## The formation energy across crystals that contain aluminium and the search for a chosen value

The question addressed here is which of 10 crystals that contain aluminium has a formation energy of -0.401 eV/atom, within 0.030 eV/atom. The formation energy is calculated with SevenNet-0 in SevenNet 0.13.0 for one candidate at a time. The volume per atom of each candidate, known from earlier calculations, is listed in the following table.

| candidate | structure | volume per atom (Å³) |
|---|---|---|
| AlGaIn2P4 | P3m1 | 23.471 |
| Al6SbAs2P3 | C2 | 22.849 |
| Al5Co2Ru3 | P2/m | 12.925 |
| YScAl2In4N8 | Fmm2 | 12.135 |
| AlPd | CsCl type | 14.601 |
| TiAl | Pmma | 16.291 |
| Zn2Al3 | C2/m | 16.186 |
| AlAsN2O | Cc | 14.179 |
| Ti3Al8W | Amm2 | 15.756 |
| Al2SbP | P4/mmm | 20.143 |

The choice of candidates is guided by earlier results for crystals that contain aluminium, in which the formation energy is mostly higher where the volume per atom is larger.

The first candidate is AlAsN2O, and its formation energy is calculated to be -0.881 eV/atom. The result lies below the target, so the next candidate should have a larger volume per atom. This is Al2SbP, whose volume per atom is 20.143 Å³, and it yields -0.072 eV/atom. The result is too high, so a candidate with a smaller volume per atom is needed, and Ti3Al8W, at 15.756 Å³, gives -0.406 eV/atom. It follows that this is the crystal being looked for, found after three runs.